Which of 11 crystals of three elements has a Young's modulus of 48.03 GPa, within 9.00 GPa? We calculate the Young's modulus for one candidate at a time with MACE-MPA-0 in MACE 0.3.16. Earlier calculations give the mean nearest-neighbour distance of each candidate, as listed below.

\begin{tabular}{lrr}
\hline
candidate & structure & mean nearest-neighbour distance (Å) \\
\hline
Sr5TeSe4 & I4/m & 3.129 \\
SrMgTe2 & R-3m & 3.104 \\
Ta3C2N & R32 & 2.252 \\
NiPdSi & P3m1 & 2.347 \\
Fe3Ni2Pt & Pmma & 2.542 \\
InCuSn2 & P4/mmm & 3.193 \\
FeCo2Ni5 & Pm & 2.484 \\
La2GaCu & P4/mmm & 3.193 \\
ZrCo2H4 & I4\_1/a & 1.705 \\
HfSnO3 & R3m & 2.086 \\
ScNbC2 & R-3m & 2.268 \\
\hline
\end{tabular}

For crystals of three elements, earlier results indicate that the mean nearest-neighbour distance and the Young's modulus mostly move in opposite directions. The search therefore picks candidates by their mean nearest-neighbour distance.

1. The first candidate is Ta3C2N, with a Young's modulus of 266.23 GPa.
2. To bring the result down toward the target, we choose a larger mean nearest-neighbour distance: InCuSn2 with 3.193 Å, giving 16.74 GPa.
3. A linear estimate from the last two results points to a mean nearest-neighbour distance near 3.075 Å. The closest remaining candidate is SrMgTe2, at 3.104 Å, and it yields 51.84 GPa.

This crystal is the one the search looks for, so the search ends here.